Target: a Poisson's ratio of 0.245 for CaS (rock salt), within 0.001. Variable: pressure. Method: PBE in Quantum ESPRESSO. Runs can be made only at 0, 1, 2, 3 and 4 GPa. Settings in between cannot be run.

The search begins at 3 GPa, with a result of 0.239. The result is below the target. To find the direction, a second run is made at 2 GPa. Result: 0.233. A straight line through the last two runs reaches the target at about 4.0 GPa. The nearest available setting is 4 GPa. It gives 0.245. This lies within the tolerance. The search ends.